Calculations with SevenNet-l3i5 in SevenNet determine the share of Pb replaced by Ge at which the mean nearest-neighbour distance of Pb4Te2SeS (Pmm2) comes to 2.88 Å, within 0.02 Å. Settings other than 0, 25, 50, 75 and 100 % are not available.

The search begins at 0 %, giving 3.09 Å. The first run used an extreme setting and gave a value that is too high, which leaves settings on one side only. The next is 25 %, giving 2.96 Å. A linear estimate from the last two runs puts the target near 40 %. The closest setting available is 50 %, which gives 2.84 Å. No setting meets the tolerance. The target 2.88 Å lies between the results for 25 % and 50 %, but neither is close enough. The nearest is 50 %, with 2.84 Å. Linear interpolation reaches the target at about 42 %.